The question: which of 10 films with (10-11) faces has an ionisation energy of 6.7 eV, within 0.1 eV? The ionisation energy is calculated with PBE in GPAW 26.7.0, for one candidate at a time. Structural relaxation was done first, with PBEsol, not with the method used for the values here. Each candidate's band gap is already known from earlier work. Here they are.

| candidate | crystal structure | film | band gap (eV) |
|---|---|---|---|
| BaGe3(10-11) | P6_3/mmc | 3.8 Å | 0.54 |
| AlGaO3(10-11) | R-3 | 8.1 Å | 2.83 |
| SiSn(10-11) | R-3m | 7.1 Å, H-capped | 0.21 |
| TiO2(10-11) | P6_222 | 7.8 Å | 3.35 |
| TeS2(10-11) | – | 10 Å, S at the surface | 0.35 |
| Ge(10-11) | P6_3/mmc | 7.7 Å, H-capped | 1.04 |
| Ga2O3(10-11) | R-3c | 6.2 Å | 2.85 |
| TiZnO3(10-11) | R-3 | 8.4 Å | 2.79 |
| GaInO3(10-11) | R-3 | 8.6 Å | 1.30 |
| TeSe2(10-11) | – | 10 Å, Se at the surface | 0.24 |

In films with (10-11) faces, band gap and ionisation energy mostly move together. Those with a larger band gap tend to have a higher ionisation energy. We choose with this in mind.

First up is BaGe3(10-11), with a result of 3.7 eV. That is too low. So we pick a crystal with a larger band gap: Ga2O3(10-11), whose band gap is 2.85 eV. It gives 7.8 eV. This is above the target. Next comes GaInO3(10-11), whose band gap is smaller: 1.30 eV. It gives 6.4 eV. A larger band gap should bring the value up. So we try TiZnO3(10-11), at 2.79 eV. The result is 6.7 eV. That is the crystal we wanted. It took four runs.